This section describes a search among 11 crystals that contain cadmium for a bulk modulus of 38.99 GPa, within a tolerance of 3.00 GPa. Each candidate was calculated in turn with MACE-MPA-0 as implemented in MACE. For each candidate, the formation energy is already known from earlier calculations, as listed below.

| candidate | formation energy (eV/atom) |
|---|---|
| CdPbTe2 (C2/m) | -0.361 |
| Ti3CdNi3Si2 (Amm2) | -0.481 |
| MgZn3Cd2O6 (Cm) | -1.608 |
| Zn3CdO4 (P-4m2) | -1.446 |
| In4CdAs4Se (R3m) | -0.318 |
| Zn2Cd3CuO6 (P3m1) | -1.132 |
| CdCoSe2 (Cm) | -0.211 |
| CdCu2GeTe4 (P1) | -0.165 |
| Li2Ta2CdO7 (I4/mmm) | -2.509 |
| MgCd3Se2S2 (Cmm2) | -0.806 |
| Mg2ZnCdAgAu (P3m1) | -0.223 |

In earlier results for crystals that contain cadmium, the formation energy and the bulk modulus mostly move in opposite directions, so that a higher formation energy goes with a lower bulk modulus. We use this to pick candidates. The search begins with MgZn3Cd2O6. Its bulk modulus is 107.24 GPa. Too high a value calls for a higher formation energy. The next candidate is Mg2ZnCdAgAu, at -0.223 eV/atom, and it gives 59.09 GPa. This is too high, so the next candidate should have a higher formation energy. We chose CdCu2GeTe4, with a formation energy of -0.165 eV/atom, which gives 38.44 GPa. This crystal therefore meets the requirement, and no further candidates need to be calculated.